The task was to set the strain along [11-20] under uniaxial stress so that CaPt3PbO8 (R3m) had a volume per atom of 13.51 Å³, within 0.01 Å³. Calculations with LDA in VASP 6.6.1 answered it. Runs were possible only at -1.5, 0, +1.5 and +3 %.

First we tried 0 %. That gave 13.47 Å³.

So far the result was too low. It is known that stretching a crystal usually gives it more volume. That pointed to +1.5 % as the next setting. The run gave 13.51 Å³. This lay within the tolerance of the target, so we stopped.